### Searching crystals of four elements for a target maximum zone-centre phonon frequency without LO shift

Find one of 10 crystals of four elements whose maximum zone-centre phonon frequency without LO shift is 727.77 cm⁻¹, within 20.00 cm⁻¹. You compute the candidates one after another using LDA in GPAW 26.7.0.

For each candidate we already know the mean nearest-neighbour distance from previous calculations, as the table shows.

```
candidate    structure  mean nearest-neighbour distance (Å)
K2TaNbO6        P4/mmm                                 2.13
NaTi2BiO6         P4mm                                 1.95
Cd3HgTe2Se2       Pmm2                                 2.67
Al4TeSeS2         P3m1                                 2.42
LiZrSiP         P4/nmm                                 2.52
YInAg2S4           I-4                                 2.47
Cs2TlFeF6        Fm-3m                                 2.24
Ag2HgSiTe4       I-42m                                 2.60
TiTaRuW          F-43m                                 2.68
GaIn2SbAs2       I-4m2                                 2.57
```

Past results for crystals of four elements guide the search. In these crystals a larger mean nearest-neighbour distance mostly means a lower maximum zone-centre phonon frequency without LO shift. The first candidate is Al4TeSeS2, and its maximum zone-centre phonon frequency without LO shift comes out as 465.55 cm⁻¹. To raise the value, you take K2TaNbO6, with a smaller mean nearest-neighbour distance (2.13 Å), and obtain 841.20 cm⁻¹. From a linear estimate, the target sits at a mean nearest-neighbour distance of about 2.22 Å. Cs2TlFeF6, with 2.24 Å, is the nearest candidate left and gives 515.13 cm⁻¹. None of the untried candidates has a mean nearest-neighbour distance between 2.13 Å and 2.24 Å, the range that the results and the search rule point to. The search therefore ends without a match after three runs. The closest value comes from K2TaNbO6: 841.20 cm⁻¹.